## Finding a target maximum zone-centre phonon frequency without LO shift among crystals of two elements

Among 10 crystals of two elements, we look for a maximum zone-centre phonon frequency without LO shift of 693 cm⁻¹. A deviation of up to 20 cm⁻¹ is accepted. Candidates are calculated one by one with vdW-DF3-opt2, using Quantum ESPRESSO. Known in advance: the mean atomic mass of each candidate. Here it is:

| candidate | mean atomic mass (u) |
|---|---|
| Zr3C2 (P-3m1) | 60 |
| TaAl3 (I4/mmm) | 65 |
| BN (Fmm2) | 12 |
| La4O (Pm-3m) | 114 |
| Si5Sn (I-4m2) | 43 |
| MoB (Cmcm) | 53 |
| AlNi (CsCl type) | 43 |
| VGa (Cmcm) | 60 |
| AlRu (CsCl type) | 64 |
| SiSe2 (CdI2 type) | 62 |

Among crystals of two elements, earlier results link mean atomic mass and maximum zone-centre phonon frequency without LO shift: those with a higher mean atomic mass mostly have a lower maximum zone-centre phonon frequency without LO shift. This helps us pick.

For Zr3C2, the first candidate, the maximum zone-centre phonon frequency without LO shift is 566 cm⁻¹.

Since the result is too low, we choose a crystal with a lower mean atomic mass. This is MoB, at 53 u. Its result is 684 cm⁻¹.

The result is within the tolerance of the target. We have found the crystal.